This experiment determines, with PBEsol in VASP, the strain along [0001] under uniaxial stress at which AlGa2In3N6 (P31m) has an effective hole mass within 0.006 mₑ of 0.297 mₑ. Calculations can be carried out at the following settings only: -3, -1.5, 0, +1.5 and +3 %.

First setting: 0 %. Result: 0.250 mₑ. The result lies below the target. A single run cannot indicate the direction of change, so a second is made at +1.5 %, returning 0.217 mₑ. On a linear estimate the target lies at about −2.1 %. Of the settings available, −1.5 % is nearest. It gives 0.275 mₑ. The last two runs, joined by a straight line, place the target at about −2.6 %. At −3 %, the nearest setting available, the result is 0.299 mₑ. This meets the target of 0.297 mₑ within the tolerance, and the search stops here.

All calculations performed are summarised in the following table, in chronological order.

```
strain (%)  hole mass (mₑ)
0                    0.250
1.5                  0.217
−1.5                 0.275
−3                   0.299
```